Candidate by candidate, PET-OMat-S calculations in UPET test 11 crystals of space group C2/m that contain silver for a transverse speed of sound within 0.040 km/s of 2.359 km/s. The table below shows the mean nearest-neighbour distance of every candidate, taken from earlier calculations.

| candidate | mean nearest-neighbour distance (Å) |
|---|---|
| In2Ag3Sn2 | 2.969 |
| CoAgAu2 | 2.732 |
| AgAuPd2 | 2.844 |
| NiCuAg2Au4Sn4 | 2.740 |
| Al2NiAg | 2.557 |
| Co2Cu4Ag | 2.470 |
| TaAg5 | 2.852 |
| Na7Ag2P3 | 2.596 |
| In2NiAg | 2.685 |
| Al5Cu4Ag | 2.500 |
| Ag4TeSe2S3 | 2.664 |

Earlier data on crystals of space group C2/m that contain silver suggest that the mean nearest-neighbour distance and the transverse speed of sound move apart: a larger mean nearest-neighbour distance mostly comes with a lower transverse speed of sound. The choice of candidates follows this.

For In2Ag3Sn2, the first candidate, the calculation returns 1.389 km/s. Too low. We turn to In2NiAg, whose mean nearest-neighbour distance is smaller at 2.685 Å, and obtain 1.833 km/s. That is too low, so we pick a crystal with a smaller mean nearest-neighbour distance: Al5Cu4Ag, with 2.500 Å. It gives 3.060 km/s. A straight line through the last two results puts the target at a mean nearest-neighbour distance of about 2.606 Å. Of the remaining candidates, Na7Ag2P3 comes nearest with 2.596 Å, and it gives 2.007 km/s. A linear estimate from the last two results points to a mean nearest-neighbour distance near 2.564 Å. The closest candidate left is Al2NiAg, at 2.557 Å, which yields 2.357 km/s. With that, the search finds its crystal and ends.